**Search of films that contain oxygen for a set value of electron affinity**

The aim is to find which of 11 films that contain oxygen has an electron affinity of 4.695 eV, to within 0.100 eV. The electron affinity is calculated with WC in Quantum ESPRESSO, one candidate at a time. Each structure had first been relaxed with r2SCAN. The table below gives the band gap of each candidate, taken from earlier calculations.

| candidate | crystal structure | film | band gap (eV) |
|---|---|---|---|
| KAlMo2O8(10-10) | P-3m1 | 9.7 Å | 0.537 |
| MoPbO4(001) | I4_1/a | 12.0 Å | 2.659 |
| RbBrO3(11-20) | R3m | 12.3 Å | 4.151 |
| Li2SiO3(110) | Cmc2_1 | 14.0 Å | 4.391 |
| HfSiO4(100) | P-42_1m | 6.7 Å | 3.563 |
| CaMoO4(001) | I4_1/a | 8.5 Å | 3.373 |
| ZnWO4(010) | P2/c | 11.4 Å | 3.029 |
| Ta2O5(010) | Cmmm | 13.0 Å | 0.973 |
| SrZrO3(001) | Pnma | 8.6 Å | 3.517 |
| HfGeO4(10-10) | P6_3mc | 5.2 Å | 1.197 |
| BiPO4(001) | Cmcm | 10.8 Å | 3.848 |

Previous work on films that contain oxygen shows that a larger band gap usually goes with a smaller electron affinity. Within films that contain oxygen, this serves as a guide when choosing which candidate to calculate.

The first calculation, for Li2SiO3(110), yields 1.345 eV. The result is below the target, which points to a crystal with a smaller band gap. Ta2O5(010), whose band gap is 0.973 eV, gives 4.653 eV. The crystal sought has therefore been found, after two runs.